### Which strain along [0001] under uniaxial stress gives Si11Ge3 (R3m) the wanted mean nearest-neighbour distance

The mean nearest-neighbour distance of Si11Ge3 (R3m) is to be brought to 2.3753 Å (tolerance 0.0008 Å) by varying the strain along [0001] under uniaxial stress. Each run uses SevenNet-l3i5 in SevenNet. Runs can be set up at -1, -0.5, 0, +0.5 and +1 %. Intermediate settings are not possible.

First run at 0 %: 2.3839 Å. The value is too high. Stretching a crystal usually moves its atoms apart, so the search moves to −1 %, which gives 2.3756 Å. That meets the target 2.3753 Å within tolerance. Search stopped after two runs.